Using VASP with LDA, runs at several settings were made to find the biaxial strain in the (110) plane at which the strain normal to the plane of Si2GeSn (P-4m2) is -0.8 %, within 0.1 %. Only the settings -1, -0.5, +0.5 and +1 % were available for the runs.

At +0.5 %, the first calculation gives -0.4 %.

It is known that a crystal that is stretched in a plane usually gets thinner across it. As the current value was too high, this pointed towards +1 %, and that run returned -0.8 %.

This value is sufficiently close to the target, and so no further runs were needed.